Finding the strain along [001] under uniaxial stress at which GaP (zinc blende) reaches a target band gap

The task is to find the strain along [001] under uniaxial stress at which GaP (zinc blende) has a band gap of 1.23 eV, to within 0.01 eV. Calculations with PW91, performed in GPAW 26.7.0, provide the answer. Each run must use one of the following settings: 0, +1.2, +2.4 and +3.6 %.

The first run, at 0 %, gives 1.45 eV.
An initial value above the target, obtained at the limit of the range, left settings on only one side to try. Next was +1.2 %: 1.38 eV.
A straight line through the last two runs reaches the target at about +3.8 %. The nearest available setting is +3.6 %, which gives 1.22 eV.
This agrees with the target of 1.23 eV within the tolerance, which concludes the search after three runs.